Exercise: at which biaxial strain in the (0001) plane does the density of SnS2 (CdI2 type) reach 4.48 g/cm³, within 0.01 g/cm³? We answer this with calculations using r2SCAN+D3(BJ) in GPAW. A calculation is possible at -1.5, -1, -0.5 and 0 %, but at no other setting.

Start with 0 %. The calculation returns 4.42 g/cm³. We have a value that is too low. It is known that stretching a crystal usually lowers its density. This points to −0.5 % as the next setting. That run gives 4.45 g/cm³. A straight line through the last two runs reaches the target at about −1.00 %. The nearest setting available is −1 %. It gives 4.48 g/cm³. Done. The setting −1 % gives 4.48 g/cm³, which meets the target of 4.48 g/cm³.